Search over 10 crystals of space group C2/m for a formation energy of −1.9099 eV/atom within 0.0800 eV/atom. Method: PBEsol in VASP, one candidate per run.

Already available for all candidates is the mean atomic mass:

| candidate | mean atomic mass (u) |
|---|---|
| Ca2ScRuO6 | 32 |
| SnPb4Se4S | 130 |
| Mg6ZnO7 | 23 |
| La4AlAgSn2 | 116 |
| TaNbV2C4 | 53 |
| Sr3Ru2S7 | 57 |
| Na3LuY2S6 | 51 |
| ZrTi2N3 | 38 |
| SnSe4C | 74 |
| Bi8Te3SeO8 | 113 |

The choice is guided by earlier results for crystals of space group C2/m: a higher mean atomic mass mostly means a higher formation energy.

Start with La4AlAgSn2: −0.5515 eV/atom.

Too high. Next is Sr3Ru2S7, whose mean atomic mass is lower (57 u). Result: −1.0752 eV/atom.

Too high, hence Mg6ZnO7, with mean atomic mass 23 u, which is lower. It gives −2.6213 eV/atom.

A straight line through the last two results puts the target at a mean atomic mass of about 39 u. Nearest among those left is ZrTi2N3 (38 u), which gives −1.9094 eV/atom.

This crystal is therefore the answer, found after four runs.